The target is a volume per atom of 11.25 Å³ for Ga2O3 (C2/m), to within 0.01 Å³. The setting varied is biaxial strain in the (010) plane, and each run uses PET-OMat-S in UPET 0.3.1. Runs exist for 0, +0.5, +1 and +1.5 % only.

At 0 %, the starting point, the result is 11.00 Å³. Given that stretching a crystal usually gives it more volume, and that the present result is too low, the search continues with +1 %. The value there is 11.17 Å³.

Drawing a straight line through the two latest results puts the target near +1.47 %. At +1.5 %, the nearest setting, the result is 11.25 Å³. Here the result is close enough to 11.25 Å³ to fall within the tolerance, which ends the search.